Finding the thickness of a film with (10-10) faces that gives CdSe (wurtzite) a chosen electron affinity

The aim is to find the thickness of a film with (10-10) faces that brings the electron affinity of CdSe (wurtzite) to 4.12 eV within 0.04 eV. We calculate this with LDA in Quantum ESPRESSO. We compute this quantity only at 3.7, 7.4, 11.1 and 14.8 Å.

The search begins at 7.4 Å, which yields 4.58 eV. Being too high, this result needs a second run to indicate the direction. At 14.8 Å, we obtain 4.88 eV. The value departs further from the target, so the next run lies on the opposite side, at 3.7 Å. It yields 4.09 eV. This run satisfies the tolerance and completes the search.